### Finding a set density of states near the Fermi level among crystals that contain cobalt

Search over 9 crystals that contain cobalt for a density of states near the Fermi level of 0.68 states/eV per atom, within 0.04 states/eV per atom. Method: LDA. Program: GPAW. One candidate per run. Structures were relaxed with PBE before these calculations.

For every candidate, the mean atomic mass is already known. It is listed below.

```
candidate,structure,mean atomic mass (u)
Al4CoCu,R-3m,38
FeCoB2,Amm2,34
La2MnCoSi2,P-4m2,75
CoNi2PtSi4,Pm,60
Co4GePb,P-6m2,86
MnCo7,P4/mmm,58
Fe2CoPt,P2/m,91
VCoO4,Cmmm,29
Fe3Co,P4/mmm,57
```

For crystals that contain cobalt, mean atomic mass and density of states near the Fermi level mostly rise together: a higher mean atomic mass, a higher density of states near the Fermi level. This guides which candidate comes next.

1. Run 1 is Fe2CoPt. Its density of states near the Fermi level comes out as 1.12 states/eV per atom.
2. That is too high. So the next candidate has a lower mean atomic mass: La2MnCoSi2, with 75 u. It gives 0.99 states/eV per atom.
3. The last two results, joined by a straight line, point to a mean atomic mass of about 37 u. Al4CoCu, at 38 u, is the closest left. It gives 0.48 states/eV per atom.
4. Linear estimate: a mean atomic mass of about 53 u. Nearest remaining candidate: Fe3Co, with 57 u. Result: 0.66 states/eV per atom.

This crystal meets the target. Done.